We search 12 crystals of space group I4/mmm for a density of states near the Fermi level of 0.725 states/eV per atom, within 0.020 states/eV per atom, calculating one candidate at a time with r2SCAN in the unnamed code. From earlier calculations, the mean nearest-neighbour distance of each candidate is already known, and the values are listed below.

<table>
<tr><th>candidate</th><th>mean nearest-neighbour distance (Å)</th></tr>
<tr><td>In3Te2S</td><td>2.866</td></tr>
<tr><td>NbPd2</td><td>2.749</td></tr>
<tr><td>YScPb</td><td>3.130</td></tr>
<tr><td>Al3Os2</td><td>2.560</td></tr>
<tr><td>Cd4Bi2O</td><td>2.505</td></tr>
<tr><td>ZrTi2C3</td><td>2.147</td></tr>
<tr><td>InCuAg2</td><td>2.852</td></tr>
<tr><td>NbPd3</td><td>2.759</td></tr>
<tr><td>Hf2WC3</td><td>2.220</td></tr>
<tr><td>W2Mo</td><td>2.738</td></tr>
<tr><td>LaCu2Si2</td><td>2.575</td></tr>
<tr><td>InNi4Sn2Sb</td><td>2.597</td></tr>
</table>

To decide which candidate to try, we rely on earlier results for crystals of space group I4/mmm, in which those with a larger mean nearest-neighbour distance mostly also have a higher density of states near the Fermi level.

Beginning with InCuAg2, we find a density of states near the Fermi level of 0.291 states/eV per atom. The result is too low, so we pick YScPb, which has a larger mean nearest-neighbour distance of 3.130 Å. Its calculation gives 1.177 states/eV per atom. The result is too high, so we pick In3Te2S, which has a smaller mean nearest-neighbour distance of 2.866 Å. Its calculation gives 0.419 states/eV per atom. After three runs, the search stops without finding the crystal it was meant to find. The rule behind the search and the values obtained so far place the wanted mean nearest-neighbour distance between 2.866 Å and 3.130 Å, but no remaining candidate has a mean nearest-neighbour distance in that range. Of the crystals computed, In3Te2S came closest, with 0.419 states/eV per atom.